Among 12 crystals of two elements, which has a minimum optical phonon frequency of 42 cm⁻¹, within 6 cm⁻¹? To find out, we calculated the minimum optical phonon frequency of one candidate at a time with PET-OMAD-S in UPET.

Earlier calculations give the bulk modulus of every candidate. These values are collected in the table below.

<table>
<tr><th>candidate</th><th>bulk modulus (GPa)</th></tr>
<tr><td>SiSn (P-6m2)</td><td>57.05</td></tr>
<tr><td>MoAs (I4_1md)</td><td>189.39</td></tr>
<tr><td>V3Pt (Pm-3n)</td><td>221.01</td></tr>
<tr><td>TiSi2 (Cmcm)</td><td>132.58</td></tr>
<tr><td>Be3Cu (C2/m)</td><td>128.52</td></tr>
<tr><td>SrHf5 (P2/m)</td><td>63.64</td></tr>
<tr><td>RuSe2 (Pnnm)</td><td>133.73</td></tr>
<tr><td>Al2Pt (antifluorite)</td><td>133.09</td></tr>
<tr><td>Al3Ni2 (P-3m1)</td><td>131.75</td></tr>
<tr><td>HfSi2 (Cmcm)</td><td>132.56</td></tr>
<tr><td>SnC (wurtzite)</td><td>124.73</td></tr>
<tr><td>HfNb2 (P-3m1)</td><td>122.95</td></tr>
</table>

Earlier results for crystals of two elements show that those with a higher bulk modulus mostly have a higher minimum optical phonon frequency. We use this to guide the choice of candidates.

1. The first candidate is Be3Cu, whose minimum optical phonon frequency comes out as 135 cm⁻¹.
2. This is too high, so the next candidate should have a lower bulk modulus. We chose SiSn, with a bulk modulus of 57.05 GPa, which gives 45 cm⁻¹.

This crystal is the one we were looking for, and the search ends here.